Here I determine the strain along [1-100] under uniaxial stress at which Ga5AsP4 (R3m) reaches a transverse strain of 0.41 %, within 0.04 %, by calculation with PBEsol in the unnamed plane-wave code. For the calculations, I am limited to -1.6, -0.8, +0.8 and +1.6 %.

I start at +0.8 %, which gives −0.18 %.

The result is too low. I know that a crystal that is stretched in one direction usually shrinks across it, so the next setting is −1.6 %. It gives 0.38 %. At −1.6 % I obtain 0.38 %, which is close enough to 0.41 %. The search took two runs.